## A worked search: electron affinity across films that contain oxygen

Which of 12 films that contain oxygen has an electron affinity of 4.5 eV, to within 0.2 eV? We calculate the electron affinity for one candidate at a time, using PBEsol in VASP.

Earlier calculations give the band gap for every candidate, as shown here.

\begin{tabular}{lrrr}
\hline
candidate & crystal structure & film & band gap (eV) \\
\hline
ErTaO4(100) & I-4m2 & 4.0 Å & 0.599 \\
La2SO2(10-11) & P-3m1 & 6.2 Å & 3.112 \\
TiSiO4(100) & Pmn2\_1 & 8.4 Å & 2.216 \\
BaSrO2(110) & P4/mmm & 8.0 Å & 1.922 \\
Mg3ZnO4(110) & – & 12 Å, Zn at the surface & 1.282 \\
TaPO5(100) & P4/nmm & 6.5 Å & 2.918 \\
Ba2ZrO4(001) & I4/mmm & 13.4 Å & 2.959 \\
TiWO4(001) & P2\_1/c & 4.9 Å & 0.341 \\
BeO(10-10) & wurtzite & 4.7 Å & 5.471 \\
AlGaIn2O6(11-20) & R-3 & 5.3 Å & 1.545 \\
Ba2MgSO6(110) & Fm-3m & 8.2 Å & 1.153 \\
Ga2O3(0001) & – & 9 Å, Ga at the surface & 2.874 \\
\hline
\end{tabular}

For films that contain oxygen, earlier results suggest that the electron affinity is mostly smaller where the band gap is larger. This is our guide in choosing the next candidate.

We begin with Ga2O3(0001), which gives an electron affinity of 4.1 eV. That falls short of the target, so we choose a candidate with a smaller band gap, namely BaSrO2(110) at 1.922 eV. The calculation gives 1.1 eV. With BaSrO2(110), we have moved away from the target despite the rule of thumb. The band gap alone does not decide the result, and we carry on searching. We are below the target, so we go to TiWO4(001), whose band gap is smaller at 0.341 eV. This gives 4.5 eV. This lies within the tolerance, so we have found our crystal after three runs.